Which biaxial strain in the (100) plane gives W2MoSi6 (C222) the density we want

For W2MoSi6 (C222), I look for the biaxial strain in the (100) plane at which the density comes to 8.45 g/cm³, within 0.02 g/cm³, using MACE-MPA-0 in MACE. I can run the calculations at 0, +0.8, +1.6 and +2.4 % and at no other settings.

The first result, at 0 %, is 8.70 g/cm³. At this point the result is too high, and stretching a crystal usually lowers its density. That points to +1.6 %, and the run there gives 8.51 g/cm³. A straight line through the last two runs reaches the target at about +2.11 %. The nearest setting available is +2.4 %, and it gives 8.42 g/cm³. Although 8.45 g/cm³ falls between the results for the neighbouring settings +1.6 % and +2.4 %, neither of them comes within the tolerance, so the search ends without a match. Of the two, +2.4 % comes closest with 8.42 g/cm³, and interpolating linearly between them puts the target near +2.13 %.